Finding the thickness of a film with (11-20) faces that gives TaN (WC type) a chosen mean nearest-neighbour distance

Using PET-OMat-S in UPET, we search for the thickness of a film with (11-20) faces that gives TaN (WC type) a mean nearest-neighbour distance of 2.182 Å, within 0.004 Å. At settings other than 4.4, 7.4, 10.3 and 13.3 Å, no runs could be done.

The search begins at 4.4 Å, and the result there is 2.108 Å. With the first run at the limit of the range and its value too low, only the settings on the far side were left to try. 10.3 Å came next and gave 2.167 Å. The last step was in the right direction but too short. Continuing to 13.3 Å gives 2.181 Å. The result lies close enough to 2.182 Å to count as a match, and the search stopped here.